**Which pressure gives SiC (zinc blende) the minimum direct gap we want**

For SiC (zinc blende), I look for the pressure at which the minimum direct gap comes to 4.641 eV, within 0.004 eV, using PBE in ABINIT 10.8.3. The available runs cover 0, 5, 10 and 20 GPa, with nothing in between.

At 0 GPa, the first run comes out at 4.561 eV. A value below the target came from the very first run, which used an extreme setting. Only the settings on the opposite side are left, and 5 GPa is tried next, giving 4.584 eV.

Drawing a straight line through the last two results, I expect the target near 17.4 GPa. I run the nearest available setting, 20 GPa, and get 4.643 eV. It falls within the tolerance, which ends the search after three runs.